Among 11 crystals with the rock-salt structure, a crystal is sought whose transverse speed of sound equals 5.922 km/s to within 0.200 km/s. Candidates are calculated one after the other with PET-OMAD-S in UPET 0.3.1. The mean atomic mass of each candidate is already known and is listed below.

```
candidate	mean atomic mass (u)
ScN	29.5
NaBr	51.4
NbP	61.9
MgTe	76.0
ZrP	61.1
LiI	66.9
YSe	83.9
MgO	20.2
TiC	29.9
KF	29.0
NaI	74.9
```

Earlier results for crystals with the rock-salt structure show that those with a higher mean atomic mass mostly have a lower transverse speed of sound. This guides the choice of candidates.

1. A first calculation for YSe yields 1.996 km/s.
2. With the value too low, TiC is chosen next for its lower mean atomic mass of 29.9 u. Its result is 5.593 km/s.
3. A straight line through the last two results puts the target at a mean atomic mass of about 25.0 u. Of those left, KF comes nearest (29.0 u), and it gives 2.636 km/s.
4. The value obtained for KF departs from the target rather than approaching it. This shows that the mean atomic mass is not the only relevant factor, and further candidates are considered. As the value falls short of the target, the next candidate is chosen with a lower mean atomic mass. This is MgO (20.2 u), which yields 5.963 km/s.

This crystal is therefore the one sought, and the search ends.